### Finding the biaxial strain in the (100) plane that gives Zr3Ti4N7 (Immm) a desired mean nearest-neighbour distance

We want to find the biaxial strain in the (100) plane at which Zr3Ti4N7 (Immm) has a mean nearest-neighbour distance of 2.134 Å, to within 0.001 Å, using PBE calculations in VASP. Calculations are available only at the following settings: -3, -2, -1 and 0 %.

At 0 %, the first run gives 2.158 Å. With the result too high, we can rely on a simple physical fact: stretching a crystal usually moves its atoms apart. The setting that this suggests next is -2 %, and it gives 2.143 Å. A straight line through the last two runs reaches the target at about -3.2 %. The nearest available setting is -3 %, which gives 2.134 Å. Since this agrees with 2.134 Å within the tolerance, the search is complete after three runs.